For Ti (fcc), the task is to locate the biaxial strain in the (111) plane that gives a Drude plasma energy of 5.95 eV, with a tolerance of 0.01 eV. The runs are done with LDA in Elk 10.4.9. The geometries entering these calculations come from an earlier relaxation with PBEsol. Runs exist for -0.8, 0, +0.8 and +1.6 % and for no other settings, so the question has to be answered on this grid.

The first run, at -0.8 %, gives 6.18 eV. Since the first run, made at the end of the range, gave a value that was too high, every setting that could lower it lies on the same side. We take +0.8 % next and find 6.03 eV.

A linear estimate based on the last two runs places the target at roughly +1.65 %. At +1.6 %, the closest setting we can use, the result is 5.95 eV. Since this lies within the tolerance, no further runs are needed. In total the search took three runs.